# Minimum direct gap of ZnCdSeS (P3m1) as a function of biaxial strain in the (0001) plane

At which biaxial strain in the (0001) plane does the minimum direct gap of ZnCdSeS (P3m1) reach 0.48 eV, within 0.01 eV? This is determined by calculations with LDA in VASP. No settings other than -2.25, -1.5, -0.75 and 0 % were considered in the calculations.

The value obtained in the first run, at 0 %, is 0.55 eV.

The extreme setting used first gave too high a value. Consequently, only the settings on one side were left to be tried, and the run with -0.75 % followed, yielding 0.52 eV.

The last two runs, joined by a straight line, place the target at about -1.75 %. At -1.5 %, the nearest setting available, 0.48 eV is obtained.

The target 0.48 eV is thereby reached within the tolerance, and no further runs were made.